At what strain along [001] under uniaxial stress does the minimum direct gap of Li3AsO4 (Pmn2_1) reach 4.156 eV, to within 0.006 eV? We answer this with calculations using LDA in SIESTA 5.4.2. The crystal structures had been relaxed beforehand with PBEsol. We are restricted to the settings -1.2, 0, +1.2 and +2.4 %, since runs are possible at these and at no others.

The opening run is made at 0 %, and it returns 4.189 eV. This is too high, and a single run cannot tell us which way to go, so a second run is made at +1.2 %. It gives 4.152 eV.

This meets the target of 4.156 eV within the tolerance, and the search ends after two runs. To hit 4.156 eV exactly, interpolation between the runs points to a setting of about +1.07 %.